Among 12 crystals of space group I4_1/a, one is sought whose volume per atom is 11.4 Å³, within 0.2 Å³. Each candidate is calculated in turn, using PBE in VASP 6.6.1.

The table lists each candidate with its mean atomic mass, which is already known.

```
candidate  mean atomic mass (u)
ZnCdF4                     42.3
WPbO4                      75.8
AuReO4                     74.5
ZrHfO4                     55.6
TaO2                       71.0
NiAg2O4                    48.3
NaReO4                     45.5
Li4PH                      10.0
MgCu2O4                    30.8
HfGeO4                     52.5
ZrNb2H4                    40.2
TiV2H4                     22.0
```

For crystals of space group I4_1/a, a higher mean atomic mass mostly goes with a larger volume per atom. The search uses this as a guide.

1. The search begins with TaO2, which gives 11.9 Å³.
2. The value is too high. So the search moves to a lower mean atomic mass. The next candidate is ZrHfO4 (55.6 u), which gives 11.4 Å³.

This crystal is the one sought. The search took two runs.